The task is to pick out, from 12 sheets that contain selenium, one with an electron affinity of 4.982 eV within 0.060 eV. The candidates are calculated singly with r2SCAN in VASP 6.6.1. All geometries come from an earlier relaxation with PBE.

From previous calculations we know the band gap for every candidate. Here they are:

```
candidate,band gap (eV)
GeSn2Se6,0.634
WMoSe2S2,1.607
GaGeBiSe4,0.737
In3Se2S,1.884
MoSe2,1.550
Sn4TeSeS2,0.860
Hf3TeSe4S,0.791
Ga3Se2S,2.407
PbSe,1.624
Al3Se2S,2.334
InGeBiSe4,0.935
AlGa5Te5Se,1.673
```

Among sheets that contain selenium, a larger band gap has mostly gone with a smaller electron affinity in earlier results, so that is our guide here.

The search opens with AlGa5Te5Se. Its electron affinity is 3.764 eV.

Since we fell short, the next candidate is GeSn2Se6, whose band gap is smaller at 0.634 eV. It comes out at 5.545 eV.

Going by a linear estimate from the last two results, the target lies at a band gap of about 0.962 eV. The best match left is InGeBiSe4 at 0.935 eV, giving 4.975 eV.

This crystal meets the target of 4.982 eV, which completes the search.